The task is to find the biaxial strain in the (0001) plane at which Mo2Te2SeS (P3m1) has a mean nearest-neighbour distance of 2.591 Å, to within 0.001 Å. Calculations with rev-vdW-DF2, run in Quantum ESPRESSO, are used for this. Calculations are available only at the following settings: -2, -1, 0, +1 and +2 %.

At 0 %, the starting point, the result is 2.603 Å. Result so far: too high. Physical basis for the next step: stretching a crystal usually moves its atoms apart. Next setting: -1 %, giving 2.597 Å. A linear estimate gives about -2.0 %. The next run uses the nearest available setting, -2 %, and yields 2.591 Å. The result lies within the tolerance of the target value, and the search stops after three runs.

The table below lists all runs described above, in the order in which they were made.

\begin{tabular}{lr}
\hline
strain (\%) & mean nearest-neighbour distance (Å) \\
\hline
0 & 2.603 \\
-1 & 2.597 \\
-2 & 2.591 \\
\hline
\end{tabular}